### Tuning the transverse strain of Fe4Co (Fmmm) through the strain along [010] under uniaxial stress

Our aim is a transverse strain of 0.6 % for Fe4Co (Fmmm), within 0.1 %, by choosing the strain along [010] under uniaxial stress. We find the right setting through MEAM calculations done with LAMMPS 22 Jul 2025. Keep in mind that runs are possible at -2, -1, +1 and +2 % and at no other settings.

We start with +2 % and obtain -0.6 %. We know that a crystal that is stretched in one direction usually shrinks across it. With the current value too low, this points to -1 % as the next setting, and the run there gives 0.3 %.

If we draw a straight line through the last two results, it meets the target near -2.0 %. We therefore run at -2 %, the closest available setting, and obtain 0.6 %. That lies close enough to the target of 0.6 %, and the search is complete after three runs.

Let us collect the runs from this section in one table, keeping the order in which they were done.

```
strain (%)  transverse strain (%)
2                            -0.6
-1                            0.3
-2                            0.6
```